My aim was to find the thickness of a film with (10-10) faces for which the minimum direct gap of AlP (wurtzite) comes to 2.06 eV with an accuracy of 0.01 eV. I did this with LDA in SIESTA. Only 6.7, 10, 13.4 and 16.7 Å could be used as settings in my runs.

The first calculation was at 10 Å, and the result was 1.84 eV.

With the value too low and only one point so far, I needed a second run to see the trend. At 6.7 Å I got 2.06 eV. Since this lies within the tolerance, I took it as the final result and stopped.